The task: find the biaxial strain in the (0001) plane at which GeSn2Te2Se (P-3m1) has a strain normal to the plane of -1.2 %, to within 0.2 %. Each run is a PBEsol calculation in Quantum ESPRESSO. The choice is limited to -1.6, -0.8, +0.8 and +1.6 %, the only settings at which runs can be made.

We start at +1.6 % and get -2.1 %. Because a crystal that is stretched in a plane usually gets thinner across it, a value that is too low points to +0.8 %. That run gives -1.2 %. The search is done: +0.8 % gives -1.2 %, close enough to -1.2 %. It took two runs.